Here the strain along [100] under uniaxial stress serves as the setting to be tuned. The goal is a mean nearest-neighbour distance of 2.4339 Å for W2Mo2Se3S5 (Pm), within 0.0008 Å, as calculated with PBE+D3(BJ) in VASP 6.6.1. Only the settings -2.4, -1.2, 0, +1.2 and +2.4 % are accessible in the calculations.

The first run, at +1.2 %, gives 2.4361 Å. It is known that stretching a crystal usually moves its atoms apart. With the current value too high, this fixes the side on which the next setting lies. The run at -1.2 % gave 2.4250 Å.

The target lies between the results at -1.2 % and +1.2 %. The next run is therefore at 0 %, between the two. It gives 2.4323 Å. No available setting gives a result within the tolerance. The target of 2.4339 Å is bracketed by the neighbouring settings 0 % and +1.2 %. Of these, 0 % comes closest, with 2.4323 Å. A straight line through the two results meets the target at roughly +0.5 %.

All runs are collected in the following table. They appear in the order in which they were carried out.

```
strain (%)  mean nearest-neighbour distance (Å)
1.2                                      2.4361
-1.2                                     2.4250
0                                        2.4323
```